**Finding a crystal with a target longitudinal speed of sound among crystals that contain aluminium**

We have 10 crystals that contain aluminium and want one with a longitudinal speed of sound of 4.4 km/s, give or take 0.1 km/s. Each candidate gets its own PBE calculation in the unnamed plane-wave code. The table below shows the mean nearest-neighbour distance of every candidate, taken from earlier calculations.

| candidate | structure | mean nearest-neighbour distance (Å) |
|---|---|---|
| TiAlCu2 | P4/mmm | 2.6605 |
| TiAlRu2 | Heusler | 2.6366 |
| Al3GaIn2Sb6 | P3m1 | 2.7264 |
| MgAlInO4 | R3m | 1.9609 |
| CaAlGa3O7 | P1 | 1.8550 |
| SrHfAl2O6 | P4/mmm | 1.9929 |
| Al2In3P5 | R3m | 2.4551 |
| Sc2AlGaN4 | Cm | 2.1209 |
| TiAlCo2 | P4/mmm | 2.5275 |
| BaHfAl2O6 | P4/mmm | 2.0110 |

In earlier results for crystals that contain aluminium, candidates whose mean nearest-neighbour distance is larger mostly have a longitudinal speed of sound that is lower. This guides which one the search tries.

First up is Sc2AlGaN4, yielding 8.7 km/s.

Since the value lies above the target, we choose Al3GaIn2Sb6 for its larger mean nearest-neighbour distance, 2.7264 Å. Its result is 4.0 km/s.

The last two results, joined by a straight line, suggest a mean nearest-neighbour distance of about 2.6749 Å. Among those left, TiAlCu2 (2.6605 Å) fits best. Its result is 5.7 km/s.

Here the trail runs out. To reach 4.4 km/s, the crystal should have a mean nearest-neighbour distance between 2.6605 Å and 2.7264 Å, judging by the results so far and the rule that steers the search. None of the remaining candidates lies in that range. The nearest result comes from Al3GaIn2Sb6, which reaches 4.0 km/s.